We search for the pressure at which the minimum direct gap of AuBr (I4_1/amd) reaches 1.022 eV within 0.050 eV, using WC calculations in FLEUR. The crystal structures come from a prior relaxation with PBE. The available settings are limited to 0, 2, 4 and 6 GPa.

At 0 GPa, the first calculation yields 1.935 eV. The result at the extreme setting exceeds the target, which leaves settings on a single side. Of these, 2 GPa is the next to run, and it returns 1.635 eV. A linear estimate from the last two runs places the target near 6.1 GPa. We run the closest available setting, 6 GPa, and obtain 0.989 eV. This lies within the tolerance of the target, and the search ends here.